We are given 9 zirconium vacancies and need one with a defect formation energy of 2.179 eV, to within 0.500 eV. Candidates are calculated one by one using PBE in the unnamed code.

Earlier calculations give the following values of maximum shift of a host atom for the candidates.

```json
[
  {"candidate": "Zr3Au", "crystal structure": "Pm-3n", "defect": "Zr vacancy, cell of 31 atoms", "max. shift of a host atom (Å)": 0.4},
  {"candidate": "Ba3Zr2O7", "crystal structure": "I4/mmm", "defect": "Zr vacancy, cell of 23 atoms", "max. shift of a host atom (Å)": 0.3},
  {"candidate": "ZrTaIr2Si2", "crystal structure": "Pmn2_1", "defect": "Zr vacancy, cell of 23 atoms", "max. shift of a host atom (Å)": 0.2},
  {"candidate": "Zr3TiN4", "crystal structure": "P4/mmm", "defect": "Zr vacancy (site 1 of 2), +0.75% biaxial strain in the (001) plane, cell of 31 atoms", "max. shift of a host atom (Å)": 0.1},
  {"candidate": "ZrTe5", "crystal structure": "–", "defect": "Zr vacancy, sheet, cell of 35 atoms", "max. shift of a host atom (Å)": 0.6},
  {"candidate": "ZrHf", "crystal structure": "WC type", "defect": "Zr vacancy, cell of 35 atoms", "max. shift of a host atom (Å)": 0.0},
  {"candidate": "Zr3NbO8", "crystal structure": "Pmm2", "defect": "Zr vacancy (site 1 of 2), cell of 23 atoms", "max. shift of a host atom (Å)": 1.1},
  {"candidate": "Zr2Hf2N3", "crystal structure": "R3m", "defect": "Zr vacancy (3-fold site), −0.8% biaxial strain in the (0001) plane, cell of 27 atoms", "max. shift of a host atom (Å)": 0.1},
  {"candidate": "ZrTi3O8", "crystal structure": "Cm", "defect": "Zr vacancy, cell of 47 atoms", "max. shift of a host atom (Å)": 1.3}
]
```

Since earlier results for zirconium vacancies show that a larger maximum shift of a host atom mostly comes with a higher defect formation energy, the maximum shift of a host atom serves as a guide.

1. The first candidate is the Zr vacancy in ZrTe5, whose defect formation energy comes out as 4.640 eV.
2. To bring the result down, the search picks a crystal with a smaller maximum shift of a host atom: the Zr vacancy in Ba3Zr2O7 (0.3 Å). It gives 15.609 eV.
3. Against the rule of thumb, the result for the Zr vacancy in Ba3Zr2O7 moved away from the target, so maximum shift of a host atom is not all that counts. The search continues. To bring the result down, the search picks a crystal with a smaller maximum shift of a host atom: the Zr vacancy in ZrHf (0.0 Å). It gives 2.112 eV.

With this crystal the search ends after three runs.